A band gap of 2.1 eV, to within 0.1 eV, is wanted from among 8 crystals of space group Cm. The band gap is worked out in VASP with rSCAN, one crystal at a time. The structures used here were relaxed in advance at the PBE level.

Known in advance for every candidate is its mean atomic mass, given here.

```
candidate   mean atomic mass (u)
Al2In3BN6                     41
Al2In3BAs6                    72
GaIn2BN4                      46
Co2Ni3Cu                      60
Al2In3BP6                     50
HfGeSn2O8                     51
InB2N3                        30
LaY2ScO6                      46
```

Among crystals of space group Cm, a higher mean atomic mass has mostly gone with a smaller band gap in earlier results. The search uses this as a guide, within crystals of space group Cm.

The first candidate is Al2In3BAs6, with a band gap of 0.2 eV. That is too low, so next comes a crystal with a lower mean atomic mass: Al2In3BP6, at 50 u. It gives 0.8 eV. Below the target, so the search moves to a lower mean atomic mass. InB2N3, with 30 u, gives 2.7 eV. Joining the last two points with a straight line gives a mean atomic mass near 36 u. Al2In3BN6, with 41 u, is nearest among the rest and gives 1.4 eV. Nothing suitable turned up in four runs. The guiding rule, applied to the results to date, places the mean atomic mass between 30 u and 41 u. No untested candidate lies in that interval. The closest value was that of InB2N3, at 2.7 eV.